# The volume per atom of Hf5C4N (R-3m) as a function of biaxial strain in the (0001) plane

We seek the biaxial strain in the (0001) plane for which the calculated volume per atom of Hf5C4N (R-3m) equals 12.50 Å³ within 0.03 Å³. All runs use PBEsol in VASP. Calculations are available only at the following settings: 0, +1.2, +2.4 and +3.6 %.

A first calculation at 0 % gives 12.06 Å³. Result so far: too low. Physical basis for the next step: stretching a crystal usually gives it more volume. Next setting: +1.2 %, giving 12.27 Å³. A straight line through the last two runs reaches the target at about +2.5 %. The nearest available setting is +2.4 %, which gives 12.48 Å³. This agrees with the target of 12.50 Å³ to within the tolerance, which ends the search after three runs.